For Si2GeO6 (C222), we look for the pressure that brings the change in volume per atom to -5.1 %, to within 0.4 %, using PBEsol calculations in the unnamed code. Runs can be done only at 3, 6, 9 and 12 GPa, and at no other settings.

First up is 3 GPa, giving -2.5 %.

Run one used an extreme setting, and its value was too high. That leaves settings on one side only, and 6 GPa comes next, giving -4.9 %.

This result is within tolerance, and the search is done.